Let us ask at what strain along [11-20] under uniaxial stress the volume per atom of SiGe (P6_3/mmc) equals 21.112 Å³, allowing a tolerance of 0.030 Å³. The answer comes from calculations with PBEsol, made in GPAW 26.7.0. Calculations are available only at the following settings: -2.4, -1.2, 0, +1.2 and +2.4 %.

Starting at +2.4 %, we find 21.704 Å³. The value so far is too high. Since stretching a crystal usually gives it more volume, the next setting lies on the side that corrects this, and it is +1.2 %. It gives 21.555 Å³. A linear estimate from the last two runs places the target near -2.4 %. We take the nearest available setting, -2.4 %, and obtain 21.094 Å³. This is close enough to the target, and no further run is needed.